# Finding a crystal with a set volume per atom among crystals that contain lithium

The question was which of 12 crystals that contain lithium has a volume per atom of 16.78 Å³, within 0.70 Å³. We calculated the volume per atom for one candidate at a time with MACE-MPA-0 in MACE.

The mean atomic mass was already known for every candidate and is listed below.

| candidate | structure | mean atomic mass (u) |
|---|---|---|
| Li5LaSi4 | P4/m | 29 |
| LiScHf2O6 | Pmm2 | 50 |
| LiMg6AlO8 | P4/mmm | 19 |
| LiSbTe2 | R-3m | 96 |
| LiTi2BiO6 | R3 | 41 |
| LiCu3O8 | Amm2 | 27 |
| LiCu | CsCl type | 35 |
| LiAlS2 | P3m1 | 25 |
| Li3TlTe3 | Pm-3m | 87 |
| LiInAg6O4 | R-3m | 69 |
| LiSbS2 | I4_1/amd | 48 |
| LiSi2 | CdI2 type | 21 |

For crystals that contain lithium, earlier results indicated that the volume per atom is mostly larger where the mean atomic mass is higher. The choice was guided by this.

A first calculation for Li3TlTe3 gave 31.87 Å³.

The value was above the target. We moved to a lower mean atomic mass and took Li5LaSi4 (29 u), which gave 17.14 Å³.

This crystal met 16.78 Å³, which ended the search after two runs.